This brief seeks the pressure that brings the band gap of LuPO4 (I4_1/amd) to 6.061 eV within 0.030 eV, using PBE in GPAW 26.7.0. Only the following settings can be calculated: 0, 3, 6 and 12 GPa.

The search starts at 0 GPa, which gives 5.747 eV.

The first run used a setting at one end of the available range, and its value was too low. Only settings on one side therefore remain, and the next is 6 GPa, which gives 6.059 eV.

That meets the target of 6.061 eV within the tolerance, and the search stops after two runs.